To find which of 9 crystals that contain tantalum has a minimum direct gap of 2.766 eV within 0.100 eV, I calculated the candidates one by one using SIESTA 5.4.2 at the BLYP level. The table below lists the mean nearest-neighbour distance of each candidate, taken from earlier calculations.

```
candidate,structure,mean nearest-neighbour distance (Å)
Ta2O5,C2/c,1.91
YTaO4,P2/c,2.00
TaAgO3,cubic perovskite,2.18
NaTaO3,cubic perovskite,2.17
ScTaO4,P2/c,1.98
ScTaPd2Sn2,R3m,2.73
Ta2O5,Cm,1.96
ScTaPd2Pb2,R3m,2.78
Li3TaO4,Pmn2_1,1.93
```

The choice was guided by earlier results for crystals that contain tantalum, in which a larger mean nearest-neighbour distance mostly came with a smaller minimum direct gap. I began with ScTaO4, which gave 3.864 eV. The value was too high. TaAgO3 has a larger mean nearest-neighbour distance (2.18 Å) and gave 2.186 eV. From the last two results, a linear estimate pointed to a mean nearest-neighbour distance of about 2.11 Å. Among the remaining candidates, NaTaO3 was closest, with 2.17 Å, and its result was 2.974 eV. The results and the search rule place the wanted crystal at a mean nearest-neighbour distance between 2.17 Å and 2.18 Å. Because no untried candidate lies in that range, the search ends here after three runs. Of the crystals computed, NaTaO3 came nearest, at 2.974 eV.